At which share of Cs replaced by K does the density of Cs2TaCl6 (Fm-3m) reach 3.570 g/cm³? We allow a tolerance of 0.030 g/cm³ and find the answer with PBE calculations in CP2K. To answer this, we work with a short list of settings: 0, 25, 50, 75 and 100 %. No other settings can be used for the runs.

We begin at 50 %. This first run gives 3.323 g/cm³. We are too low so far. A single run does not show which way to go, so a second run at 25 % is needed. It gives 3.463 g/cm³. A straight line through the last two runs reaches the target at about 6 %. The nearest setting available is 0 %, and it gives 3.583 g/cm³. We have reached 3.570 g/cm³ within the tolerance, and the search ends here.